Screening crystals that contain yttrium for a target band gap

The workflow calculates the band gap of 16 crystals that contain yttrium, one at a time. It stops when a result lies within 0.10 eV of 1.17 eV. The calculations use PBEsol in the unnamed code. Each candidate has a mean nearest-neighbour distance from earlier calculations. These values are collected in the following table.

| candidate | mean nearest-neighbour distance (Å) |
|---|---|
| Ba2YNbO6 (Fm-3m) | 2.208 |
| LaYGa2O6 (R32) | 2.034 |
| Y2CdS4 (spinel) | 2.588 |
| YAu (CsCl type) | 3.074 |
| Na3Y3Se2S4 (P-1) | 2.774 |
| YAlCO (P6_3mc) | 1.997 |
| Li2YSbTe2Se2 (P2/m) | 2.850 |
| LaYGa2O6 (P4/mmm) | 2.063 |
| YCu3S3 (R-3) | 2.351 |
| ThY (CsCl type) | 3.421 |
| Y3Ag4 (R-3) | 2.897 |
| YSc3AlN5 (I4mm) | 2.121 |
| Y3Pt4 (R-3) | 2.823 |
| ErYCu2 (Heusler) | 2.955 |
| YSc4InN6 (Pm) | 2.233 |
| Li5Y (P6/mmm) | 2.881 |

For crystals that contain yttrium, earlier results show a trend. Where the mean nearest-neighbour distance is larger, the band gap is mostly smaller. The choice of candidates follows this trend. The first candidate is ErYCu2. Its band gap comes out as 0.00 eV. The value falls short of the target. A crystal with a smaller mean nearest-neighbour distance is chosen next: Y2CdS4, at 2.588 Å. It gives 0.97 eV. From the two latest results, a linear estimate puts the target at a mean nearest-neighbour distance of 2.512 Å. The next candidate is YCu3S3, whose mean nearest-neighbour distance is 2.351 Å. The calculation gives 1.17 eV. Its result matches the target of 1.17 eV within the tolerance. This crystal is the one sought.